For CdTe (zinc blende), we look for the share of Cd replaced by Hg at which the transverse speed of sound comes to 1.412 km/s, allowing a deviation of 0.010 km/s. Each run uses PBEsol in VASP. Calculations are available only at the following settings: 0, 25, 50, 75 and 100 %.

To start, we try 25 %, which gives 1.478 km/s.

One run cannot show whether to increase or decrease the setting, and the value is too high. At 50 % we obtain 1.407 km/s. That value lies close enough to the target of 1.412 km/s, and the search stops after two runs.